## Determination of the biaxial strain in its plane yielding a specified minimum direct gap for Sn2Pb2I7Br (single layer)

The question is at which biaxial strain in its plane the minimum direct gap of Sn2Pb2I7Br (single layer) comes to 2.326 eV, within 0.010 eV. It was answered by calculations with PBEsol using CP2K 2026.2. No settings other than 0, +1, +2 and +4 % can be used in the calculations.

A first run was made at 0 % and gave 2.527 eV. Since the first run, at the outermost setting, gave too high a value, only one direction was left open. Accordingly, +1 % was examined next, and 2.496 eV was obtained. The change was in the correct direction but insufficient. A run at +2 %, further along, gave 2.454 eV. According to a straight line through the two latest results, the target lies at about +5.0 %. At +4 %, the nearest possible setting, 2.320 eV was obtained. As this falls within the tolerance, no further settings were examined.